**Looking among crystals that contain iron for a given elastic constant C11**

Among 15 crystals that contain iron, I want the one whose elastic constant C11 comes to 152.19 GPa within 9.00 GPa. The elastic constant C11 is calculated with PET-OMat-S in UPET 0.3.1, candidate by candidate.

From earlier calculations I already have the volume per atom of each candidate:

| candidate | structure | volume per atom (Å³) |
|---|---|---|
| FeNi9 | P-6m2 | 10.886 |
| MnFe2Ni12Pd | R-3m | 11.341 |
| FeNi2Pt | R-3m | 12.530 |
| NaFeSb2O6 | R3 | 13.958 |
| VFeAs2 | P-3m1 | 14.933 |
| Mg3FeS8 | R-3 | 17.401 |
| FeAgSeO | R3m | 15.992 |
| LaFe3Si2 | P6/mmm | 14.808 |
| ZnFe2Co4Si | R-3m | 11.312 |
| FeMoGe | P-62m | 13.683 |
| FeBC | P6_3mc | 7.775 |
| FeNi2Pt | P-3m1 | 12.537 |
| NbFeP | half-Heusler | 14.434 |
| Fe2Ni2Ir5Si | P4/mmm | 13.053 |
| Sr2FeOsO6 | P4/mmm | 12.609 |

Among crystals that contain iron, a larger volume per atom has mostly gone with a lower elastic constant C11 in earlier results, so I let the volume per atom guide my choice.

The first crystal I calculate is NbFeP, with an elastic constant C11 of 337.40 GPa.

Above target, so I go to Mg3FeS8, with a larger volume per atom of 17.401 Å³, and get 138.28 GPa.

Too low. I switch to a smaller volume per atom, choosing FeAgSeO at 15.992 Å³: 24.68 GPa.

The result for FeAgSeO moved away from the target, against the rule of thumb, so volume per atom is not all that counts. I carry on. Since the value is too low, I pick LaFe3Si2, whose volume per atom is smaller at 14.808 Å³. Result: 174.24 GPa.

The linear estimate from the last two results is a volume per atom of roughly 14.983 Å³. The closest remaining candidate is VFeAs2, at 14.933 Å³. Result: 155.72 GPa.

This crystal meets the target of 152.19 GPa, and the search is over.